## A search among crystals that contain molybdenum for a given minimum direct gap

Among 13 crystals that contain molybdenum, a crystal is sought whose minimum direct gap lies within 0.1 eV of 2.1 eV. The minimum direct gap is obtained candidate by candidate from LDA calculations in GPAW. All calculations start from structures that had previously been relaxed with rev-vdW-DF2.

For all candidates the mean atomic mass is available in advance. The values are as follows.

```
candidate,structure,mean atomic mass (u)
MoSiN2F4,Amm2,29
WMoTe4,Pmma,132
WMoTe4,Pmmn,132
WMo2O6,P3m1,52
Mo2TeS3,Pmn2_1,69
Mo2SeS3,P3m1,61
MoSeS,P6_3mc,69
WMo3Se8,P-6m2,92
WMo3Te8,Pmm2,124
WMoS4,Pmma,68
Mo2Te2SeS,P3m1,93
MoSiBr4N2,Amm2,59
Mo4Te7S,Cm,109
```

For crystals that contain molybdenum, a higher mean atomic mass has mostly been accompanied by a smaller minimum direct gap in earlier results. This relation is used to direct the search.

1. The first candidate is Mo2SeS3, whose minimum direct gap comes out as 1.3 eV.
2. The last result is too low, so a crystal with a lower mean atomic mass was taken next: MoSiN2F4, with a mean atomic mass of 29 u. It gave 2.1 eV.

This crystal is therefore the one sought, and the search is concluded after two runs.